### Step by step: reaching a chosen mean nearest-neighbour distance in Si3Ge2SnN8 (Pm) by changing the biaxial strain in the (001) plane

At which biaxial strain in the (001) plane does the mean nearest-neighbour distance of Si3Ge2SnN8 (Pm) reach 1.779 Å, within 0.001 Å? We answer this with calculations using MACE-MPA-0 in MACE. Runs are available at -2.4, -1.2, 0, +1.2 and +2.4 % and at no other settings.

To begin, we try 0 %. The result is 1.784 Å.

The result is too high, and stretching a crystal usually moves its atoms apart. Following that, we choose -2.4 % for the next run and obtain 1.774 Å.

From a linear estimate through the last two runs we get about -1.2 %, so we run at the nearest available setting, -1.2 %. It gives 1.779 Å.

That is within the tolerance, and no further runs are needed.